The aim was to find the strain along [110] under uniaxial stress at which the transverse strain of Pb4Te3Se (Pm-3m) came to 0.65 %, within 0.07 %. The runs used PBEsol in GPAW. Only a fixed set of settings was available for the simulations: -2, -1, +1 and +2 %.

The initial run was made at +1 % and gave −0.34 %. With the current value too low, the search drew on a basic fact: a crystal that is stretched in one direction usually shrinks across it. Following it, the next run was made at −1 % and gave 0.35 %. Drawing a straight line through the two latest results suggested about −1.9 %. The nearest setting, −2 %, gave 0.67 %. The value was within the tolerance of the target, which ended the search after three runs.

The table below lists every run described above, in the order in which it was made.

| strain (%) | transverse strain (%) |
|---|---|
| 1 | −0.34 |
| −1 | 0.35 |
| −2 | 0.67 |